The task is to set the share of C replaced by As so that the lattice parameter c of TaSiC2 (P3m1) is 5.52 Å, give or take 0.02 Å. We use PBEsol calculations in VASP 6.6.1. Only the following settings are possible for the runs: 0, 5.56, 12.5 and 25 %.

We begin with a run at 5.56 %. It gives 5.56 Å. This is above the target. We cannot yet tell which way to move. A second run at 25 % gives 5.96 Å. The result moved away from the target. We turn around and run at 0 %. It gives 5.51 Å. This is within the tolerance of the target, so the search ends.